Question: at which share of Mg replaced by Ga does the lattice parameter a of MgO (rock salt) reach 4.270 Å, within 0.003 Å? Calculations with MS-PBEl in VASP answer it. Runs can be made only at 0, 3.7, 6.25 and 12.5 %. Settings in between cannot be run.

First run: 3.7 %, giving 4.256 Å. A second run is needed to find the direction, since the value is too low. At 12.5 % it gives 4.296 Å. A straight line through the last two runs reaches the target at about 6.8 %. The nearest available setting is 6.25 %. It gives 4.269 Å. This lies within the tolerance. The search ends.